## Finding a crystal with a wanted density among crystals of three elements

Using Quantum ESPRESSO 7.5 with PBEsol, the density is calculated for one candidate at a time, to find which of 16 crystals of three elements has a value of 9.98 g/cm³, within 0.20 g/cm³.

The following table gives the mean atomic mass of all candidates, which is known beforehand.

```
candidate  structure  mean atomic mass (u)
Ni2Pd4Ge3       Amm2                 84.55
CaTiO3          P4mm                 27.19
Fe2CoPd         Cmmm                 69.26
NiAg2Sn        F-43m                 98.29
VPb3N3          Cmcm                102.08
NiIrRu          I4mm                117.33
NbCr2N3         Immm                 39.82
PdSiGe        P4/nmm                 69.05
ZrHfMn4       P6_3mc                 81.58
KSbO2           C2/c                 48.21
Ba2PbO4       I4/mmm                 77.98
BaSrBi        I4/mmm                144.64
MgNbC2        P4/mmm                 35.31
CdCN2           R-3m                 38.11
Mn3CoO4         R-3m                 35.97
BaLaAg4        F-43m                117.95
```

For crystals of three elements, previous calculations suggest that a higher mean atomic mass usually goes together with a higher density. The search made use of this trend.

For the first candidate, Ni2Pd4Ge3, the calculated density is 10.20 g/cm³.

The value is too high. The next choice is therefore ZrHfMn4, which has a lower mean atomic mass of 81.58 u, and its result is 9.93 g/cm³.

Since this lies within the tolerance, this crystal is the one being searched for.